For Al4BSb5 (Imm2), we want the share of Sb replaced by As at which its lattice parameter b equals 20.4397 Å within 0.0800 Å. Runs with PBEsol in VASP settle this. Calculations were possible only at 0, 40, 60, 80 and 100 %.

The search begins at 0 %, with a result of 21.2238 Å. With the first run at an extreme setting and its value too high, every remaining setting lies on one side of it. Of these, we take 60 % next, and it gives 20.2012 Å.

Drawing a straight line through the last two results, we expect the target at about 46 %. The nearest setting we can use is 40 %. It gives 20.4572 Å. Since the result now agrees with the target within the tolerance, no further runs are needed.